### Finding the biaxial strain in the (001) plane that gives PbZrO3 (Amm2) the wanted density

For PbZrO3 (Amm2), we search for the biaxial strain in the (001) plane that gives a density of 7.76 g/cm³ within 0.02 g/cm³, calculating each setting with PET-MAD-S 1.6 in UPET. Keep in mind that calculations are available only at -2.4, -1.2, 0, +1.2 and +2.4 %, so the answer has to be one of these settings.

The first run, at 0 %, gives 7.86 g/cm³.
So far the result is too high. Recall that stretching a crystal usually lowers its density. Following that, we try +2.4 % next and obtain 7.65 g/cm³.
The linear estimate through the last two runs is about +1.1 %. At +1.2 %, the nearest setting available, the result is 7.75 g/cm³.
The result lies within the tolerance, and we are done.